Which of these 14 crystals of three elements has a minimum direct gap of 0.868 eV, within 0.200 eV? We calculate the minimum direct gap one candidate at a time with PBEsol+U in the unnamed code.

For each candidate, the mean nearest-neighbour distance is already known from earlier calculations, as listed here.

| candidate | mean nearest-neighbour distance (Å) |
|---|---|
| TiSiO4 (F-43m) | 1.65 |
| ZrSiO4 (Cmmm) | 1.85 |
| ZnCdTe2 (R3m) | 2.68 |
| MgZnSe2 (P3m1) | 2.48 |
| ScAuO2 (P6_3/mmc) | 2.05 |
| Zn2TeSe (P3m1) | 2.50 |
| Na3CuI4 (R-3m) | 3.06 |
| TiSiO4 (Cmmm) | 1.82 |
| MgZnO2 (R-3m) | 2.11 |
| CuScO2 (R-3m) | 1.91 |
| Pb2TeSe (P3m1) | 3.00 |
| HfSiO4 (F-43m) | 1.68 |
| HfTiO4 (P-4m2) | 1.99 |
| ZrSO (P4/nmm) | 2.36 |

For crystals of three elements, earlier results point to a pattern: when the mean nearest-neighbour distance is larger, the minimum direct gap is mostly smaller. We choose candidates with that in mind. Starting with MgZnSe2, we get 1.647 eV. Above the target, so a larger mean nearest-neighbour distance is next: ZnCdTe2 with 2.68 Å. Result: 0.741 eV. That is close enough to 0.868 eV. This crystal is the answer, and the search took two runs.